The question is which pressure brings the density of CdS (P6_3mc) to 4.80 g/cm³ within 0.01 g/cm³. I calculate this with PET-OMat-S+D3(BJ) in UPET 0.3.1. Only the settings 0, 0.5, 1 and 1.5 GPa can be calculated here.

The first run, at 0 GPa, gives 4.76 g/cm³. So far the result is too low, and pressure raises the density. I therefore tried 0.5 GPa next and got 4.80 g/cm³. This result is within the tolerance, which ends the search after two runs.